Among 15 crystals of space group P3m1 that contain carbon, which one has an elastic constant C11 of 124 GPa to within 20 GPa? I find out by calculating candidates one by one with PET-MAD-S 1.6, in UPET 0.3.1. For each candidate, the table gives its formation energy from earlier calculations.

| candidate | formation energy (eV/atom) |
|---|---|
| GeSnPb2C2 | 1.027 |
| Ge2Pb9C | 0.532 |
| HfTiCN | −1.362 |
| Si4SnPbC4 | 0.282 |
| Ti2VCN2 | −1.495 |
| WMoSiC | −0.140 |
| Si2Sn3C3 | 0.724 |
| Ge2SnPb5C4 | 1.036 |
| TaSi2Ge2C | 0.230 |
| HfSi2SnC2 | 0.109 |
| Ga2CS | −0.186 |
| V2WCN2 | −0.889 |
| Ge3C | 0.560 |
| TaNb2CN2 | −1.077 |
| WMoC | −0.054 |

In earlier results for crystals of space group P3m1 that contain carbon, crystals with a higher formation energy mostly had a lower elastic constant C11. I rely on this when picking the next candidate.

A first calculation, for Ga2CS, gives an elastic constant C11 of 225 GPa. The value exceeds the target. Next comes TaSi2Ge2C, with a higher formation energy of 0.230 eV/atom, and it gives 185 GPa. Drawing a straight line through the two latest results, I expect the target at a formation energy of roughly 0.864 eV/atom. Among those left, Si2Sn3C3, at 0.724 eV/atom, is nearest, and I obtain 174 GPa. Since the result lies above the target, I choose a candidate with a higher formation energy. It is GeSnPb2C2 (1.027 eV/atom), and the result is 127 GPa. This crystal fits 124 GPa, and it ends the search after four runs.